We look for a crystal with a band gap of 4.139 eV, within 0.100 eV. There are 15 crystals that contain aluminium to choose from. Each candidate is calculated on its own, with PBE+D3 in CP2K. The structures used here come from an earlier relaxation with PBEsol, which is another method.

The mean atomic mass of each candidate is already known. It is listed below.

\begin{tabular}{lrr}
\hline
candidate & structure & mean atomic mass (u) \\
\hline
AlGaAg2Se4 & I-4 & 78.5 \\
Al2InP3 & P3m1 & 43.6 \\
AlGaIn2Se6 & R3 & 80.0 \\
AlGaIn2S6 & R3 & 51.9 \\
AlBiO3 & R3c & 56.8 \\
AlGaSe3 & Cm & 66.7 \\
Al6GaBN8 & F-43m & 22.2 \\
Al3Ag & Cu3Au type & 47.2 \\
AlBP2 & C2/m & 24.9 \\
AlGaIn2O6 & P-3m1 & 42.2 \\
Ga3AlAs4 & P3m1 & 67.0 \\
AlGaIn4N6 & Pc & 53.3 \\
AlN & wurtzite & 20.5 \\
Al5As2P3 & Imm2 & 37.8 \\
AlIn5P6 & Cm & 65.6 \\
\hline
\end{tabular}

Among crystals that contain aluminium, the band gap is mostly smaller where the mean atomic mass is higher. This is known from earlier results. We choose candidates with it in mind.

The search begins with AlGaAg2Se4, which gives 0.715 eV. Too low. We move to a lower mean atomic mass and choose AlBP2, whose mean atomic mass is 24.9 u. The result is 0.000 eV. With AlBP2, we are further from the target than before. The rule of thumb is not exact, and the mean atomic mass is not the whole story. We continue. Since the value lay below the target, the next candidate was AlN, which has a lower mean atomic mass of 20.5 u, and its calculation returned 4.133 eV. This matches the target of 4.139 eV. The search ends here.